## Finding the pressure at which Al2GaSb3 (P3m1) reaches a target band gap

Finding the pressure at which the band gap of Al2GaSb3 (P3m1) is 0.72 eV, within 0.01 eV, took several PW91 calculations in ABINIT 10.8.3, which I describe below. The crystal structures themselves had been relaxed beforehand with PBEsol. I should add that I can only run the calculations at 0, 1, 2, 3 and 4 GPa and at nothing in between.

At 0 GPa, the first calculation came out at 0.49 eV. With the first run at the very end of the range and its value too low, there was just one direction left to go. 2 GPa came next and gave 0.65 eV. Drawing a straight line through the last two results puts the target at roughly 2.9 GPa. The closest setting I could use was 3 GPa, and there the result was 0.71 eV. Since this lies within the tolerance, the search was complete after three runs.